Si5GeN8 (R-3m): locating the biaxial strain in the (0001) plane that yields a chosen mean nearest-neighbour distance

For Si5GeN8 (R-3m), the biaxial strain in the (0001) plane is sought at which the mean nearest-neighbour distance equals 1.812 Å to within 0.002 Å. The mean nearest-neighbour distance is calculated with PBEsol using VASP. No settings other than -1.5, -0.75, 0, +0.75 and +1.5 % could be computed in this series.

The initial run at 0 % returned 1.817 Å. Since the value so far is too high and stretching a crystal usually moves its atoms apart, the search continued with −0.75 %. This run gave 1.809 Å. No available setting gives a result within the tolerance. The two settings on either side of the target of 1.812 Å are −0.75 % and 0 %, and the closer of them is −0.75 %, which gave 1.809 Å. Linear interpolation between their results indicates a setting of about −0.47 %.